Selecting by density of states near the Fermi level among crystals that contain vanadium

My question here is which of 12 crystals that contain vanadium reaches a density of states near the Fermi level of 0.37 states/eV per atom, with a tolerance of 0.02 states/eV per atom. I answered it by calculating candidates one after another with PBE in GPAW.

Earlier calculations provide the mean nearest-neighbour distance of every candidate, and I collect them here.

| candidate | structure | mean nearest-neighbour distance (Å) |
|---|---|---|
| VMo3P4 | Pmm2 | 2.4323 |
| TaVS5 | I4mm | 2.2404 |
| VWB2 | Pmm2 | 2.0133 |
| VW2Si6 | Fmmm | 2.5961 |
| BaV2PbSe6 | P-6m2 | 2.7029 |
| VSi | Cmmm | 2.4883 |
| TiVCN | R3m | 2.0943 |
| ScTaV4 | F-43m | 2.7057 |
| V2C | CdI2 type | 2.0299 |
| V2PN | R-3m | 2.1476 |
| VS | Pnma | 2.3347 |
| VSnH3 | Cmcm | 1.7894 |

Earlier results for crystals that contain vanadium show that those with a larger mean nearest-neighbour distance mostly have a higher density of states near the Fermi level. I use this to guide the choice of the next candidate.

The search starts with ScTaV4. Its density of states near the Fermi level is 2.32 states/eV per atom. This is too high, so I turned to a crystal with a smaller mean nearest-neighbour distance: VSnH3, whose mean nearest-neighbour distance is 1.7894 Å. It gives 0.36 states/eV per atom. This crystal is the one sought, and two runs were enough to find it.